Which of these 14 crystals of space group P2_1/m has a formation energy of -1.5336 eV/atom, within 0.0800 eV/atom? We find out by calculating one candidate after another with SevenNet-0 in SevenNet 0.13.0.

From earlier calculations, the mean nearest-neighbour distance of each candidate is already known:

| candidate | mean nearest-neighbour distance (Å) |
|---|---|
| GeSnO4 | 1.946 |
| ZrHfSi2 | 2.597 |
| Li2SiSnCO7 | 1.617 |
| Zr2TiN3 | 2.213 |
| CuAg2Sn | 2.776 |
| NiPdSi2 | 2.359 |
| In2O3 | 2.189 |
| CuBiO2 | 1.928 |
| CoPt3Si4 | 2.381 |
| NiPdGe2 | 2.419 |
| NiCu2Sn | 2.602 |
| Na2SiSnCO7 | 1.666 |
| K2SiSnCO7 | 1.717 |
| Ni4Si3Ge | 2.312 |

Earlier results on crystals of space group P2_1/m link the two properties. Where the mean nearest-neighbour distance is larger, the formation energy is mostly higher as well, and this guides which candidate to try.

Starting with K2SiSnCO7, we get a formation energy of -2.0233 eV/atom. Too low, so we go to a larger mean nearest-neighbour distance: GeSnO4 (1.946 Å), which gives -1.5830 eV/atom. So this is the crystal we were looking for.